To locate the biaxial strain in the (0001) plane at which Zr2InC (P6_3/mmc) attains a density of 6.93 g/cm³ within 0.02 g/cm³, we performed r2SCAN calculations in VASP at several settings. Runs are available at -1, 0, +1 and +2 % and at no other setting.

A first calculation at 0 % gives a value of 6.97 g/cm³. As the current result is too high and stretching a crystal usually lowers its density, the search continues on the side this indicates, with +1 %. That run gives 6.87 g/cm³. No available setting meets the tolerance. The target of 6.93 g/cm³ lies between the results for the neighbouring settings 0 % and +1 %, but neither comes close enough. The closer of the two is 0 %, with 6.97 g/cm³, and a straight line between the two results reaches the target at about +0.4 %.